The question addressed here is at which share of In replaced by Al the mean nearest-neighbour distance of In5Sb2As3 (Cm) comes to 2.492 Å within 0.005 Å. Calculations with PBEsol+D3(BJ) in SIESTA provide the answer. Runs can be carried out at 0, 20, 60, 80 and 100 %, and at no other setting.

The search begins at 0 %, where the result is 2.662 Å. The value from the first run, made at the end of the available range, is too high. The search accordingly moves to the settings that remain on one side, beginning with 60 %, which gives 2.531 Å. A straight line through the last two runs reaches the target at about 78 %. The nearest available setting is 80 %, which gives 2.506 Å. By a linear estimate through the last two points, the target lies at about 91 %. The next run therefore uses 100 % and gives 2.493 Å. The result therefore matches the target of 2.492 Å within the tolerance, and no further runs are needed.